To pin down the share of Te replaced by Bi at which InCuTe2 (I-42d) had a distance to the site's neighbours of 2.745 Å, within 0.003 Å, a series of WC runs was made in SIESTA. Only a fixed set of settings was available for the simulations: 0, 5, 12.5 and 25 %.

At 5 %, the starting point, the result was 2.735 Å. The value was below the target, but one run gave no direction, so the next was made at 12.5 %, giving 2.745 Å. The value was within the tolerance of the target, which ended the search after two runs.